Searching crystals of space group Cmc2_1 that contain tellurium for a target minimum direct gap

We sought to identify which of 8 crystals of space group Cmc2_1 that contain tellurium has a minimum direct gap of 0.84 eV, to within 0.01 eV, by calculating the minimum direct gap of one candidate at a time with PBE in VASP.

Below, the candidates are listed together with their previously known mean atomic mass.

| candidate | mean atomic mass (u) |
|---|---|
| Zn3Te2Se | 88.39 |
| ZrGeTe4 | 112.38 |
| HfGeTe4 | 126.92 |
| Cs2TeSe2 | 110.27 |
| Zn2CdTe3 | 104.33 |
| CsKTe3 | 110.96 |
| Cs2Te3 | 129.72 |
| Sr2YInTe5 | 113.00 |

Earlier data for crystals of space group Cmc2_1 that contain tellurium suggest that the mean atomic mass and the minimum direct gap vary in opposite directions: where the mean atomic mass is higher, the minimum direct gap is mostly smaller. The choice of candidates followed this pattern.

HfGeTe4 was calculated first, with a minimum direct gap of 0.53 eV.

With the result below the target, the search moved to Zn2CdTe3, whose mean atomic mass is lower at 104.33 u, and obtained 0.90 eV.

Fitting a straight line to the last two results suggests a mean atomic mass of roughly 107.99 u. Cs2TeSe2, at 110.27 u, is the closest of the candidates left and gave 0.84 eV.

This crystal thus satisfies the target of 0.84 eV and concludes the search.